The aim was to find the share of S replaced by Se that brings the ionisation energy of ZrHfS4 (single layer) to 5.64 eV, within 0.04 eV. The calculations used PBEsol in VASP. No setting other than 0, 25, 50, 75 and 100 % is accessible to the calculations.

At 100 %, the first calculation gave 5.49 eV. At the end of the range, the first run fell short of the target. This leaves only settings on one side as candidates. We therefore turn to 50 %. It gives 5.72 eV. Drawing a straight line through the last two results gives about 67 % for the target. The closest setting available, 75 %, gave 5.62 eV. This lies within the tolerance of the target value. No further runs are needed.